In this part we want to find the strain along [0001] under uniaxial stress at which the mean nearest-neighbour distance of GaIn5P6 (P3m1) reaches 2.500 Å, within 0.001 Å. To answer this we ran calculations with PBEsol in VASP. The runs were limited to -1.5, -0.75, 0, +0.75 and +1.5 %, so no other settings were available to us.

The first run, at -1.5 %, gives 2.488 Å. So far the value is too low. We know that stretching a crystal usually moves its atoms apart, so the next step was -0.75 %, which gave 2.492 Å. Following a straight line through the two latest points, the target should be at roughly +0.75 %. At +0.75 %, the closest setting available, we get 2.497 Å. From a straight line through the last two runs we expect the target at about +1.65 %. The nearest setting is +1.5 %, giving 2.500 Å. This meets the target of 2.500 Å within the tolerance, which ends the search.